For Si (diamond) we seek the share of Si replaced by Ge that brings its mean nearest-neighbour distance to 2.368 Å, allowing a tolerance of 0.005 Å. The calculations are run with PBEsol in the unnamed code. It should be borne in mind that the computations are limited to 0, 25, 50, 87.5 and 100 %.

The opening run is made at 50 %, and it returns 2.399 Å.

The value is above the target. One run alone does not show the direction to move in, so we try 0 % next and obtain 2.353 Å.

Drawing a straight line through the two most recent results, we expect the target near 16 %. We therefore run at 25 %, the closest setting to hand, and obtain 2.367 Å.

We are within the tolerance, so the search is complete.

The table that follows lists each run in turn, in the order in which it was made.

```
share replaced (%)  mean nearest-neighbour distance (Å)
50                                                2.399
0                                                 2.353
25                                                2.367
```